# Screening crystals of space group I4_1/amd for a target minimum optical phonon frequency

The search covers 9 crystals of space group I4_1/amd. Sought: a minimum optical phonon frequency of 42.0 cm⁻¹ within 3.0 cm⁻¹, calculated with LDA in VASP 6.6.1, one candidate per run. Candidates and their mean nearest-neighbour distance from prior calculations:

```
candidate,mean nearest-neighbour distance (Å)
HfO2,2.034
GeO2,1.870
SnO2,2.047
Bi,3.209
ZrO2,2.054
CeO2,2.209
TiO2,1.915
LaAsO4,1.820
Ge,2.631
```

For crystals of space group I4_1/amd, mean nearest-neighbour distance and minimum optical phonon frequency have mostly moved in opposite directions in earlier results: a larger mean nearest-neighbour distance, a lower minimum optical phonon frequency. Candidates are picked accordingly.

First candidate: LaAsO4, with a minimum optical phonon frequency of 74.1 cm⁻¹. Since the value is above the target, ZrO2 follows, with its larger mean nearest-neighbour distance of 2.054 Å. It gives 116.7 cm⁻¹. Against the rule of thumb, ZrO2 lands further from the target. The mean nearest-neighbour distance alone does not decide the result. A larger mean nearest-neighbour distance should lower the result. Candidate Ge (2.631 Å) gives 73.4 cm⁻¹. Straight-line estimate: mean nearest-neighbour distance 3.049 Å. Next: Bi, at 3.209 Å. Result 41.1 cm⁻¹. This crystal meets the target within tolerance, found after four runs. End of search.